## Sifting through crystals that contain tin in pursuit of a given minimum direct gap

Which of 9 crystals that contain tin has a minimum direct gap of 1.164 eV, to within 0.100 eV? To find out, the minimum direct gap is calculated for one candidate at a time with PBEsol in GPAW 26.7.0. For each candidate, the formation energy has already been calculated. Those values are as follows.

```json
[
  {"candidate": "Zr2HfSnS8", "structure": "I-4", "formation energy (eV/atom)": -1.1941},
  {"candidate": "Zn2Sn2SeS3", "structure": "P3m1", "formation energy (eV/atom)": -0.4681},
  {"candidate": "ZrSn5N8", "structure": "F-43m", "formation energy (eV/atom)": -0.1962},
  {"candidate": "BaHf2SnO6", "structure": "P4/mmm", "formation energy (eV/atom)": -2.9100},
  {"candidate": "Si3Ge4Sn", "structure": "P-4m2", "formation energy (eV/atom)": 0.0548},
  {"candidate": "HfSiSnO6", "structure": "P1", "formation energy (eV/atom)": -2.4729},
  {"candidate": "TiSnBr6", "structure": "Fm-3m", "formation energy (eV/atom)": -1.0549},
  {"candidate": "Si15Sn", "structure": "Amm2", "formation energy (eV/atom)": 0.0386},
  {"candidate": "Ca2HfSnO6", "structure": "P4/mmm", "formation energy (eV/atom)": -2.7165}
]
```

Among crystals that contain tin, a higher formation energy has usually gone together with a smaller minimum direct gap. That pattern steers the search.

1. Beginning with BaHf2SnO6, we obtain a minimum direct gap of 3.138 eV.
2. To bring the value down, the next choice has a higher formation energy: TiSnBr6, at -1.0549 eV/atom, giving 1.262 eV.

This crystal is the one the search set out to find.